The goal is a crystal with a maximum lasting d-shell moment of 4.8 μB. A deviation of up to 0.2 μB is accepted. There are 8 crystals of space group I-4 to choose from. We calculate them one by one with PBEsol+DMFT in w2dynamics 1.1.5 on the bands of Quantum ESPRESSO 7.5. Before these calculations, the structures were relaxed with a different method, r2SCAN. The DMFT results are for the paramagnetic state at 600 K. The table below gives the maximum instantaneous d-shell moment of every candidate. These values come from earlier calculations.

| candidate | max. instantaneous moment of a d shell (μB) |
|---|---|
| TiSnS4 | 1.5 |
| LaLuNb2S8 | 1.6 |
| MnAlCdAgO4 | 4.8 |
| TlFeAg2S4 | 3.4 |
| VZnCu2S4 | 2.1 |
| HfTiGe2O8 | 1.1 |
| TiAlAgTe4 | 1.5 |
| MnCuAgSnSe4 | 4.6 |

Among crystals of space group I-4, earlier results link a larger maximum instantaneous d-shell moment to a larger maximum lasting d-shell moment in most cases. This guides the search.

The search begins with HfTiGe2O8, which gives a maximum lasting d-shell moment of 0.0 μB. The value falls short of the target. A larger maximum instantaneous d-shell moment is called for. MnCuAgSnSe4 has 4.6 μB and gives 4.5 μB. From the last two results, a linear estimate gives a maximum instantaneous d-shell moment of about 4.8 μB. Among the remaining crystals, MnAlCdAgO4 is nearest, at 4.8 μB. The calculation gives 4.8 μB. The crystal matches the target within the tolerance. The search ends.